## Search over biaxial strain in the (001) plane for the target volume per atom of TiNbMo2 (Imm2)

At what biaxial strain in the (001) plane does the volume per atom of TiNbMo2 (Imm2) reach 16.793 Å³, within 0.010 Å³? Calculations with PET-OMat-S in UPET were used to find out. Calculations are available only at the following settings: 0, +0.8, +1.6 and +2.4 %.

The first run, at 0 %, gives 16.495 Å³.
The value so far is too low. Since stretching a crystal usually gives it more volume, the next setting to try is +1.6 %, which gives 16.703 Å³.
A straight-line estimate through the last two runs lands at about +2.29 %. Since +2.4 % is the nearest available setting, that was run next, giving 16.791 Å³.
That meets the target within the tolerance, which ends the search after three runs.